For MgZnO2 (P3m1), the task is to find the biaxial strain in the (0001) plane at which the mean nearest-neighbour distance comes to 2.0081 Å, give or take 0.0010 Å. The runs were done with PBE in the unnamed code. One thing to be aware of is that the setting cannot be varied freely. Runs are possible at -0.8, 0, +0.8 and +1.6 % and at no other values.

Starting at 0 %, the value is 1.9950 Å. The current result is too low, and stretching a crystal usually moves its atoms apart. Putting those two together, the next setting to try was +0.8 %. It gave 2.0018 Å. A linear estimate from the last two runs suggests +1.54 %. I ran the nearest available setting, +1.6 %, and got 2.0076 Å. This is close enough to the target of 2.0081 Å, and the search ends after three runs.